We want the uniaxial stress of FeB (Pnma) to come to -6.0 GPa, within 0.5 GPa, by changing the strain along [010] under uniaxial stress. Calculations with PBEsol in VASP 6.6.1 show when it does. The choice is limited to -2.4, -1.2, +1.2 and +2.4 %, the only settings at which runs can be made.

At +1.2 %, the first result is 2.6 GPa.

The current value is too high. Since more stretching needs more tensile stress, we choose -1.2 %, and the result is -3.0 GPa.

From the last two runs, a linear estimate puts the target at about -2.5 %. At -2.4 %, the nearest available setting, the result is -6.3 GPa.

The result is within the tolerance, so no more runs are needed. The search took three runs.